**A worked search: matching a target density among crystals of space group Cmm2 that contain carbon**

The task is to pick, from 8 crystals of space group Cmm2 that contain carbon, the one whose density is 11.970 g/cm³ within 0.300 g/cm³. We work through the candidates one by one, using MACE-MPA-0 in MACE 0.3.16. The table below gives the mean atomic mass of each candidate, which we know beforehand.

\begin{tabular}{lr}
\hline
candidate & mean atomic mass (u) \\
\hline
Ti2Cr2CN3 & 32 \\
Hf2NbMoC4 & 74 \\
NbW2MoC4 & 76 \\
Si2GeC & 35 \\
Ti2NbMoC4 & 42 \\
Si5Sn2C & 49 \\
Ta2NbMoC4 & 75 \\
Nb4CN3 & 53 \\
\hline
\end{tabular}

For crystals of space group Cmm2 that contain carbon, earlier results suggest that a higher mean atomic mass usually goes with a higher density. This helps us decide which candidate to try.

The first candidate is Hf2NbMoC4, and its density comes out as 10.237 g/cm³. We are below the target, so we go to NbW2MoC4, whose mean atomic mass of 76 u is higher. This gives 11.793 g/cm³. We are now close enough to the target of 11.970 g/cm³, and this crystal is the one we wanted.